To find the biaxial strain in the (001) plane for which the volume per atom of Ag3As (Pmm2) is 17.614 Å³ (within 0.020 Å³), I ran a series of optB86b-vdW calculations in VASP. Only -2, -1, 0, +1 and +2 % can be used as settings.

A first run at 0 % results in 17.708 Å³. The value so far is too high. Since stretching a crystal usually gives it more volume, I moved to -1 %, which gave 17.612 Å³. The value is within the tolerance, so the search was complete after two runs.